## The mean nearest-neighbour distance of Cu2OF2 (I4_1/amd) as a function of strain along [001] under uniaxial stress

The question here is which strain along [001] under uniaxial stress gives Cu2OF2 (I4_1/amd) a mean nearest-neighbour distance of 1.913 Å, within 0.001 Å, and we settled it with PBEsol calculations in GPAW 26.7.0. Calculations are available only at -2.4, -1.2, 0, +1.2 and +2.4 %, so the answer is limited to these settings.

Starting at 0 %, we obtain 1.907 Å. So far the result is too low. Because stretching a crystal usually moves its atoms apart, the search continued with +2.4 % and obtained 1.913 Å. That is close enough to the target, 1.913 Å, and the search stops here after two runs.